## Which share of Zr replaced by Sc gives ZrN (rock salt) the mean nearest-neighbour distance we want

Here's the question. At what share of Zr replaced by Sc does the mean nearest-neighbour distance of ZrN (rock salt) reach 2.2763 Å, within 0.0020 Å? We answer it with PBEsol calculations in VASP. We can't pick any setting we like. We can run at 0, 33.3, 66.7 and 100 %, and only there.

Start with 66.7 %. It comes out at 2.2455 Å.

That's too low. One run doesn't tell us which way to go. So we try 0 % next. It gives 2.2767 Å.

That is close enough to 2.2763 Å. The search is done after two runs.